### Which biaxial strain in the (010) plane gives K2HBrO (P2_1/m) the right minimum direct gap

We want to find the biaxial strain in the (010) plane at which K2HBrO (P2_1/m) has a minimum direct gap of 3.526 eV, give or take 0.006 eV. To get there, we run PBEsol in VASP. Keep in mind that the choices are -1.6, -0.8, 0, +0.8 and +1.6 %. We can't do a run at any other setting.

First try: +0.8 %, which gives 3.560 eV.

We're over the target. To see which way things go, we try −0.8 %, and that gives 3.621 eV.

A straight line through the last two runs hits the target at about +1.69 %. The nearest setting we can use is +1.6 %, which gives 3.528 eV.

So we're within the tolerance, and that ends the search.

Here are all the runs from above, in the order we did them.

<table>
<tr><th>strain (%)</th><th>minimum direct gap (eV)</th></tr>
<tr><td>0.8</td><td>3.560</td></tr>
<tr><td>−0.8</td><td>3.621</td></tr>
<tr><td>1.6</td><td>3.528</td></tr>
</table>